This section describes a search for the share of P replaced by Sb at which the calculated lattice parameter a of AlGaAsP (R3m) equals 7.05 Å within 0.02 Å. All runs used LDA as implemented in SIESTA. Runs are available at 0, 33.3, 66.7 and 100 % and at no other settings.

Starting at 100 %, we obtain 7.20 Å.

Since the first run was made at an extreme setting and the value obtained was too high, the remaining settings all lie on one side. Of these, 66.7 % is the next, and it gives 7.05 Å.

This meets the target within the tolerance, and the search is therefore complete.